Tuning the band gap of ZnSe (wurtzite) by pressure

The pressure at which the band gap of ZnSe (wurtzite) equals 1.34 eV within 0.01 eV is sought. Calculations are carried out with PBEsol in VASP 6.6.1. Calculations can be performed only at 0, 1, 2, 3 and 4 GPa.

Starting at 0 GPa, the first result is 1.27 eV. The first run was made at the extreme setting of the range, and the value obtained there was too low. Only settings on one side remain, so 1 GPa is run next. It gives 1.33 eV. This is within the tolerance around the target of 1.34 eV, and the search is ended after two runs.